### Search among crystals that contain strontium for a target elastic constant C44

This search looked among 11 crystals that contain strontium for one with an elastic constant C44 of 20.90 GPa, within 2.00 GPa. Candidates were calculated one after another using PET-OMat-S in UPET 0.3.1. Before the search, the volume per atom of each candidate was already known from earlier calculations:

| candidate | volume per atom (Å³) |
|---|---|
| Sr2MnOsO6 (P4/mmm) | 12.74 |
| SrRu2PbO6 (Fm-3m) | 12.62 |
| Sr2TaGaO6 (Fm-3m) | 12.72 |
| SrHfSb2Te2 (P4mm) | 29.07 |
| SrCd3O4 (Pm-3m) | 14.65 |
| Sr2CrCuO4 (P4/mmm) | 14.00 |
| Sr3PCl3 (Pm-3m) | 31.69 |
| SrLaFe2O5 (P4/mmm) | 13.64 |
| Sr4As3 (I-43d) | 30.79 |
| SrSi2 (P4_332) | 23.53 |
| Na5Sr2Bi3 (I4/mmm) | 36.34 |

Earlier results for crystals that contain strontium showed that those with a larger volume per atom mostly had a lower elastic constant C44. This guided the choice of candidates. The search started from Sr2TaGaO6, which gave 95.27 GPa. This was too high, so a crystal with a larger volume per atom came next: Na5Sr2Bi3, with a volume per atom of 36.34 Å³. It gave 11.20 GPa. A straight line through the last two results put the target at a volume per atom of about 33.61 Å³. Of the crystals left, Sr3PCl3 came nearest (31.69 Å³), and it gave 15.97 GPa. A linear estimate from the last two results placed the target near a volume per atom of 26.88 Å³. The closest remaining candidate was SrHfSb2Te2, at 29.07 Å³, which gave 18.43 GPa. To raise the value, a smaller volume per atom was needed. SrSi2, with a volume per atom of 23.53 Å³, came next and gave 40.68 GPa. The search ended without a match. Based on the results obtained and the rule that guided the search, the wanted crystal was expected to have a volume per atom between 23.53 Å³ and 29.07 Å³, but none of the untried candidates fell in that range. The closest result was that of SrHfSb2Te2, at 18.43 GPa.